**Finding a crystal with a given density among crystals that contain aluminium**

Which of 11 crystals that contain aluminium has a density of 4.30 g/cm³, within 0.20 g/cm³? Calculations in the unnamed plane-wave code with PBE answer this, one candidate after another. The table below lists the mean atomic mass of each candidate. These values are already known.

```
candidate	structure	mean atomic mass (u)
TaBe3Al	Pm-3m	47
Ta2AlN2	P6/mmm	83
Al3Te2	R-3m	67
Al5N	R3m	25
ScAl2	R-3m	33
Sr5AlO2	Cmmm	62
Ta10NbAl4W	P1	137
Al2B3N5	I4/mmm	16
YAl2N3	P6/mmm	31
AlAs5	I4/mmm	67
AlNi4	P-6m2	52
```

Earlier results for crystals that contain aluminium help here. In them, mean atomic mass and density mostly increase together. The choice of candidate follows from this. The search begins with ScAl2, which gives 2.83 g/cm³. The result is too low. The search moves to a higher mean atomic mass. The next candidate is AlNi4, at 52 u. It yields 7.55 g/cm³. This is above the target. A lower mean atomic mass should help. TaBe3Al has a mean atomic mass of 47 u, and its result is 4.43 g/cm³. This value is close enough to 4.30 g/cm³. The search is complete after three runs.